### Finding a crystal with a chosen change in volume per atom among beryllium-doped crystals

Which of 9 beryllium-doped crystals has a change in volume per atom of −0.629 %, within 0.050 %? We calculate the change in volume per atom one candidate at a time with PET-OMAD-S in UPET. The distance to the site's neighbours of each candidate is known from earlier calculations and is listed in the following table.

```
candidate  crystal structure                      defect  mean distance to neighbours (Å)
Pt                       fcc  Be-doped, cell of 36 atoms                             2.70
Ge                   diamond  Be-doped, cell of 32 atoms                             2.23
Ru                       hcp  Be-doped, cell of 36 atoms                             2.65
Al7As5P2                 R3m  Be-doped, cell of 42 atoms                             2.26
Al4BSbAs4                 Cm  Be-doped, cell of 30 atoms                             2.36
Al3SbAs2                Imm2  Be-doped, cell of 30 atoms                             2.33
GaAs             zinc blende  Be-doped, cell of 32 atoms                             2.27
MgGeAs2                I-42d  Be-doped, cell of 40 atoms                             2.32
AlBAs2                  P3m1  Be-doped, cell of 36 atoms                             2.21
```

For beryllium-doped crystals, earlier results indicate that the change in volume per atom is mostly larger where the distance to the site's neighbours is larger, and the search made use of this.

1. The first candidate is Be-doped Ge, whose change in volume per atom comes out as −2.065 %.
2. This is too low, so a crystal with a larger distance to the site's neighbours comes next: Be-doped Ru, whose distance to the site's neighbours is 2.65 Å. It gives −0.648 %.

The search thus ends with this crystal as the one that was sought.